The question is at which pressure the density of TiO2 (I4_1/amd) reaches 4.013 g/cm³, within 0.008 g/cm³. We answer it with LDA calculations in CP2K. No settings other than 0, 2.5, 5 and 7.5 GPa can be used for a run.

Run 1 is made at 5 GPa. Result: 4.110 g/cm³. Known from physics: pressure raises the density. With the current value too high, the search moves to 0 GPa and obtains 4.009 g/cm³. This is within tolerance. The answer is 0 GPa, where the value is 4.009 g/cm³ (target 4.013 g/cm³, two runs in total).